The question is which biaxial strain in the (001) plane gives Ga2O3 (C2/m) a minimum direct gap of 2.66 eV, to within 0.03 eV, and it is answered by SCAN calculations in VASP 6.6.1. The calculations use crystal structures that had already been relaxed with another method, r2SCAN. Here the available settings are 0, +1.2, +2.4 and +3.6 %, and results exist for no others.

At +3.6 %, the first run gives a value of 2.24 eV. We started at one end of the available settings, and the value there is too low. Only the settings on the opposite side can help, so the next run uses +1.2 % and yields 2.67 eV. The result agrees with 2.66 eV to within the tolerance, and no further runs are needed. By interpolation between the runs, the exact target of 2.66 eV corresponds to about +1.26 %.